We search for the strain along [100] under uniaxial stress that brings the volume per atom of SrCaMn2Bi4 (P4mm) to 27.187 Å³ within 0.020 Å³, using PBEsol in SIESTA 5.4.2. The setup permits calculations at -2.4, -1.2, 0, +1.2 and +2.4 % and at no other settings.

We start at 0 % and obtain 27.287 Å³.

The current result is too high, and stretching a crystal usually gives it more volume. The search therefore tries -1.2 % next and obtains 27.196 Å³.

That result meets the tolerance, and the search ends after two runs.